**Candidates for a target Fermi velocity among crystals that contain selenium**

Objective: identify which of 14 crystals that contain selenium has a Fermi velocity of 8.96 ×10⁵ m/s, within 0.20 ×10⁵ m/s. The Fermi velocity is calculated with PBE in CP2K, one candidate at a time. The geometries used here come from an earlier relaxation with PBEsol. The mean atomic mass of each candidate is already known and is listed below.

```
candidate	structure	mean atomic mass (u)
BaHfSe2	R3m	118.44
Zr2SeC	R-3m	68.36
HgSe	rock salt	139.78
SrTaSe2	P-6m2	106.63
CoHgSeO	P3m1	88.62
PdSe	NiAs type	92.70
MnSe	NiAs type	66.95
CrNiSe2	P-3m1	67.16
LiTiSe2	P-3m1	53.19
Ti2Se	CdI2 type	58.23
CrSe	NiAs type	65.48
BaTaSe2	P-6m2	119.06
LuSe	rock salt	126.97
LiNiSeS	P3m1	44.17
```

Guide for crystals that contain selenium: a higher mean atomic mass mostly means a higher Fermi velocity, according to earlier results.

Candidate 1: LiTiSe2. Result: 3.45 ×10⁵ m/s. The result is below the target, so the next candidate has a higher mean atomic mass: LuSe, at 126.97 u. It gives 8.95 ×10⁵ m/s. This crystal satisfies the requirement, so no further candidates are checked. Total: two runs.